At which pressure does the change in volume per atom of Ga2B2AsN3 (Pmm2) reach -9.799 %, within 0.300 %? I answer this with r2SCAN+rVV10 calculations in the unnamed plane-wave code. I can run calculations only at the following settings: 1, 2, 3 and 4 GPa.

The first run, at 1 GPa, gives -3.326 %.

My first run used the setting at one end of the range, and its result came out too high. That leaves only settings on one side, so I ran 2 GPa next, which gives -5.830 %.

The linear estimate from the last two runs is about 3.6 GPa. I run the closest setting, 4 GPa, and get -9.738 %.

That is within the tolerance, so the search ends here.